# Tuning the lattice parameter a of AuBi (NiAs type) by adjusting the share of Bi replaced by In

The question is simple: for which share of Bi replaced by In does the lattice parameter a of AuBi (NiAs type) come to 4.37 Å, within a margin of 0.02 Å? Calculations with r2SCAN in the unnamed plane-wave code supply the answer. The calculations can only be run at a fixed set of settings, however: 0, 16.7, 50, 83.3 and 100 %.

Starting at 0 %, we obtain 4.60 Å. The search began at an extreme setting, and the result came out too high. That leaves settings on one side only. Trying 50 % next gives 4.45 Å. The linear estimate from the two latest runs is about 77 %. Running at 83.3 %, the nearest possible setting, gives 4.36 Å. This falls within the tolerance of the target, and the search ends after three runs.

The table below lists every calculation described above, in the order in which it was carried out.

```
share replaced (%)  a (Å)
0                    4.60
50                   4.45
83.3                 4.36
```